Which of the crystals that contain sulfur has the wanted formation energy

Which of 12 crystals that contain sulfur has a formation energy of −1.45 eV/atom, within 0.04 eV/atom? The formation energy is calculated for one candidate at a time. The calculations use PBE in SIESTA 5.4.2. No calculation is needed for the mean atomic mass. It is known for every candidate, as listed.

<table>
<tr><th>candidate</th><th>structure</th><th>mean atomic mass (u)</th></tr>
<tr><td>Na6LiAuS4</td><td>C2/m</td><td>39.17</td></tr>
<tr><td>Nb4S5O5</td><td>P-1</td><td>43.71</td></tr>
<tr><td>NaTaSO2</td><td>P4/mmm</td><td>53.60</td></tr>
<tr><td>Li8CoS6</td><td>P6_3cm</td><td>20.45</td></tr>
<tr><td>Nb2Mo2Se3S3</td><td>Pm</td><td>71.08</td></tr>
<tr><td>Zn2Hg2Te3S</td><td>Pmm2</td><td>118.35</td></tr>
<tr><td>Nb2InCoS2</td><td>Pm</td><td>70.61</td></tr>
<tr><td>ZnCd2S3</td><td>Cmc2_1</td><td>64.40</td></tr>
<tr><td>BaLa3P3S</td><td>P-6m2</td><td>84.88</td></tr>
<tr><td>Zn8Te5Se2S</td><td>Pm</td><td>84.44</td></tr>
<tr><td>CaCuSO</td><td>Cmcm</td><td>37.92</td></tr>
<tr><td>Zn3GeTeSe2S</td><td>Pm</td><td>73.30</td></tr>
</table>

The choice is guided by earlier results. In crystals that contain sulfur, the mean atomic mass and the formation energy mostly rise together. A higher mean atomic mass points to a higher formation energy.

First comes ZnCd2S3. Its result is −0.69 eV/atom. The value is too high. The next crystal, CaCuSO, has a lower mean atomic mass: 37.92 u. It gives −1.43 eV/atom. The search ends here. This crystal is the one sought.